### Crystals that contain oxygen: search for a given band gap

Among 16 crystals that contain oxygen, we looked for a band gap of 1.7 eV to within 0.2 eV, calculating one candidate at a time with r2SCAN+D3(BJ) in VASP 6.6.1. The table below lists the volume per atom of each candidate, taken from earlier calculations.

```
candidate           volume per atom (Å³)
HO (P4_12_12)                      7.236
CdSnO2 (P2_1/m)                   16.844
ZnAl2O4 (spinel)                   9.341
CdSn3O4 (Pmm2)                    16.803
MgHfO3 (P4mm)                     13.406
As2PH5O10 (P-1)                    9.428
GaN5O14 (I-4)                     12.127
Zn2SO4 (P2/c)                     13.647
LaO (rock salt)                   16.819
SnO (Pmn2_1)                      19.199
CaAs2O6 (P-31m)                   11.402
CaSbAsO6 (P312)                   12.309
Ca2FeClO3 (P4/nmm)                14.163
LaAgO2 (R-3m)                     19.173
MgZnSn2O4 (P4mm)                  14.329
H4C4NO (C2/c)                      8.792
```

The choice followed earlier results for crystals that contain oxygen, in which a larger volume per atom was mostly accompanied by a smaller band gap.

1. We started with CdSnO2, which gave 0.6 eV.
2. The value was below the target. We moved to a smaller volume per atom and took MgZnSn2O4 (14.329 Å³), which gave 1.5 eV.

It was within the tolerance, so this crystal was the one sought and the search stopped.